**Choosing among crystals of four elements by their volumes per atom**

We search 10 crystals of four elements for a volume per atom of 10.165 Å³, allowing 0.600 Å³. The candidates are calculated one after another with SevenNet-l3i5+D3(BJ), using SevenNet. For all candidates, the mean atomic mass is known in advance:

```
candidate   structure  mean atomic mass (u)
NaLiTa2O6         R32                 48.78
ScZnInO4          R3m                 41.31
AlGa2InS6          R3                 47.36
CuH2SO5           P-1                 19.74
NaMgBO3          C2/c                 17.68
LaScNb2O8         I-4                 41.47
GaIn5Se5S        P3m1                 89.23
Zn2AlAgS4       I-42m                 49.23
LaY2ScO6           R3                 45.77
Mg2ZnHgSe4         Cm                 78.81
```

The choice is guided by earlier results for crystals of four elements, in which a higher mean atomic mass mostly comes with a larger volume per atom.

For the first candidate, LaY2ScO6, the calculation gives 14.247 Å³. To bring the value down, we pick a crystal whose mean atomic mass is lower: ScZnInO4, at 41.31 u. The result is 12.837 Å³. Too high. A lower mean atomic mass should help, so the next candidate is CuH2SO5, with a mean atomic mass of 19.74 u. It gives 9.828 Å³. This is the crystal we were looking for, so the search ends here.